### Which of the crystals that contain magnesium has the wanted effective electron mass

Which of 8 crystals that contain magnesium has an effective electron mass of 0.21 mₑ, within 0.02 mₑ? Candidates are calculated one at a time with PBE+D3 in SIESTA 5.4.2. Structures were relaxed beforehand with PBE. Known minimum direct gaps of the candidates, taken from earlier calculations:

```
candidate           minimum direct gap (eV)
MgZn2CdTe4 (Pm)                         1.3
Mg3B2Se6 (Pnnm)                         1.5
Mg2SiSnN4 (I-4)                         2.4
Mg4CdO5 (Immm)                          2.6
MgZn2CdO4 (R3m)                         0.6
Mg3B2S6 (Pnnm)                          1.9
Mg3Zn3Cd2O8 (P3m1)                      0.7
MgZn5O6 (Cm)                            1.3
```

Among crystals that contain magnesium, a larger minimum direct gap has mostly gone with a larger effective electron mass in earlier results, so the choice is made with that in mind.

For MgZn2CdO4, the first candidate, the calculated effective electron mass is 0.17 mₑ.

Since this falls short, a candidate with a larger minimum direct gap is chosen: Mg3Zn3Cd2O8 (0.7 eV), which returns 0.19 mₑ.

Found it. This crystal meets the tolerance after two runs.